Which of 11 crystals that contain calcium has a band gap of 3.3 eV, within 0.2 eV? To find out, the band gap is calculated with HSE06 in VASP, one candidate at a time. The atomic positions and cell shapes were taken from r2SCAN relaxations done beforehand. What is known in advance is the mean atomic mass of each candidate, given in the following table.

```
candidate	structure	mean atomic mass (u)
CaTi2O5	Cmcm	26.98
CaZrPI	R3m	72.29
Ca2H3NO6	P-62m	16.10
Ca2CdSe2F2	P-4m2	55.50
CaAs	P-62m	57.50
Ba3CaPd2O6	C2	63.41
CaFeSbF	P4/nmm	59.17
Ca3MgSe4	Imm2	57.55
CaSn2PbO6	Fm-3m	58.07
Ca3MgO4	Cmmm	26.07
CaS	rock salt	36.07
```

Earlier results for crystals that contain calcium show that those with a higher mean atomic mass mostly have a smaller band gap. This guides the choice of the next candidate. The search starts with Ba3CaPd2O6, whose band gap turns out to be 2.1 eV. The value is below the target, so the next choice is Ca2CdSe2F2, with a lower mean atomic mass of 55.50 u, and it gives 3.0 eV. The value falls short, which calls for a lower mean atomic mass. Next comes CaS, with 36.07 u, and it yields 3.4 eV. The value lies within the tolerance, which makes this crystal the answer to the search.